We search 9 crystals that contain titanium for a density of 6.57 g/cm³, within 0.09 g/cm³. Candidates are calculated one by one with LDA+U in the unnamed plane-wave code.

The mean atomic mass of every candidate is known in advance. It is listed below.

```
candidate         structure  mean atomic mass (u)
Ti3SbO2               P-3m1                  49.6
MgTiO3     cubic perovskite                  24.0
TiSe2              P4_2/mnm                  68.6
TiSiO4                 Cmmm                  23.3
ZrTiPb2O6              P4mm                  64.9
La2MgTiO6               R-3                  44.6
Sr2HfTiO6            P4/mmm                  49.8
ZrTiO4                P-4m2                  33.8
Sr2TiO4              I4/mmm                  41.0
```

Earlier results for crystals that contain titanium link the two properties: a higher mean atomic mass usually means a higher density. We use this to choose.

The first candidate is ZrTiPb2O6. Its density comes out as 8.27 g/cm³.

We need to come down, so we choose La2MgTiO6, whose mean atomic mass is lower, at 44.6 u. This gives 6.35 g/cm³.

A linear estimate from the last two points gives a mean atomic mass of about 46.9 u. Of those left, Ti3SbO2 comes nearest, with 49.6 u. It gives 6.61 g/cm³.

This is the crystal we looked for.